At what share of Pb replaced by Si does YAgPb (P-62m) reach a lattice parameter a of 7.45 Å, within 0.02 Å? To find out, I run calculations with PBE in VASP 6.6.1. The calculations can be set up at 0, 33.3, 66.7 and 100 %, and at no other settings.

The first run, at 0 %, gives 7.55 Å.

The value from the first run, taken at an end of the range, was too high. The settings left to try all lie on the same side of it. Of these, 33.3 % is next, with a result of 7.45 Å.

The result is within the tolerance, so no further runs are needed. The search took two runs in total.